Screening films with (010) faces for a specified ionisation energy

Among 9 films with (010) faces, an ionisation energy of 8.300 eV, within 0.080 eV, is sought. Each candidate is calculated in turn with PBEsol in GPAW. Earlier calculations provide the band gap listed below for each candidate.

<table>
<tr><th>candidate</th><th>crystal structure</th><th>film</th><th>band gap (eV)</th></tr>
<tr><td>GaIn2Sb3(010)</td><td>Imm2</td><td>13.5 Å</td><td>0.29</td></tr>
<tr><td>Si2N2O(010)</td><td>Cmc2_1</td><td>5.5 Å</td><td>2.65</td></tr>
<tr><td>AlB3As2P2(010)</td><td>Cm</td><td>8.5 Å</td><td>0.37</td></tr>
<tr><td>Cd4Te2SeS(010)</td><td>Cm</td><td>11.0 Å</td><td>1.16</td></tr>
<tr><td>Ga3SbAs2(010)</td><td>Imm2</td><td>12.3 Å</td><td>0.55</td></tr>
<tr><td>Ge4TeSeS2(010)</td><td>Cm</td><td>7.9 Å</td><td>0.73</td></tr>
<tr><td>SiGeO4(010)</td><td>Pc</td><td>5.1 Å</td><td>4.24</td></tr>
<tr><td>HfO2(010)</td><td>P2_1/c</td><td>10.4 Å</td><td>1.89</td></tr>
<tr><td>Cd2TeSe(010)</td><td>Pmn2_1</td><td>8.9 Å</td><td>1.31</td></tr>
</table>

The choice is guided by earlier results for films with (010) faces: a larger band gap usually comes with a higher ionisation energy.

The first candidate is Cd2TeSe(010), with an ionisation energy of 5.446 eV. The value falls short of the target, so the next candidate has a larger band gap. Si2N2O(010), at 2.65 eV, gives 6.400 eV. The result lies below the target, so SiGeO4(010) is tried next, as its band gap is larger (4.24 eV). It gives 8.280 eV. The result is within the tolerance. This crystal is the one sought, found after three runs.